The aim is to find, among 12 crystals that contain lead, one whose bulk modulus is 50.05 GPa within 4.00 GPa. Candidates are done one at a time, with PBE in VASP.

For each candidate, the mean nearest-neighbour distance is already known from earlier calculations. The values follow.

| candidate | structure | mean nearest-neighbour distance (Å) |
|---|---|---|
| Pb4TeS3 | Pm-3m | 3.084 |
| MgPb3 | P-6m2 | 3.317 |
| Mg2PbO4 | spinel | 2.105 |
| La3PbC | Pm-3m | 2.838 |
| Si6SnPb | R3m | 2.466 |
| Ge3PbSe4 | Pm-3m | 2.915 |
| Cs2GePbI6 | P4/mmm | 3.302 |
| CdAg2Pb | Pmm2 | 3.013 |
| MoPbO3 | cubic perovskite | 2.178 |
| ZnPbS2 | R-3m | 2.703 |
| Ba2SnPbO6 | Fm-3m | 2.279 |
| Cs2HgPbF6 | P4/mmm | 2.538 |

The candidates are crystals that contain lead. In earlier results for such crystals, a larger mean nearest-neighbour distance mostly went with a lower bulk modulus. This rule guides the search.

The search starts with MgPb3, whose bulk modulus is 37.74 GPa.

This is below the target. A candidate with a smaller mean nearest-neighbour distance is needed, and Cs2GePbI6 (3.302 Å) is chosen. It gives 15.81 GPa.

Cs2GePbI6 moved the result the wrong way despite its mean nearest-neighbour distance. The mean nearest-neighbour distance does not decide everything. The search continues. With the value too low, CdAg2Pb is chosen next for its smaller mean nearest-neighbour distance of 3.013 Å. Its result is 53.91 GPa.

Its value meets the target of 50.05 GPa. This is the crystal that was looked for.